**The search for a specified volume per atom among crystals of space group Cmmm**

Which of 11 crystals of space group Cmmm has a volume per atom of 27.1 Å³, to within 0.5 Å³? To answer this, the volume per atom is calculated for one candidate at a time, with PBE in CP2K.

The table below gives the mean atomic mass of each candidate, which is known in advance.

| candidate | mean atomic mass (u) |
|---|---|
| GeSnO4 | 42.56 |
| NbRuO4 | 43.00 |
| KLiTa2O6 | 50.39 |
| LuTaO4 | 69.99 |
| HfGeO4 | 52.52 |
| Sr2OF2 | 45.85 |
| TaWO4 | 71.46 |
| HfNb3Se8 | 90.75 |
| GeSnSe4 | 84.54 |
| GeSnS4 | 53.26 |
| HfTi2Pb3O9 | 69.32 |

The choice is guided by earlier results for crystals of space group Cmmm, in which those with a higher mean atomic mass mostly have a larger volume per atom as well.

1. The first candidate is GeSnO4, whose volume per atom comes out as 11.4 Å³.
2. The result is below the target. We therefore move to a higher mean atomic mass and take GeSnSe4 (84.54 u), which gives 27.0 Å³.

This crystal meets the requirement, and the search is complete.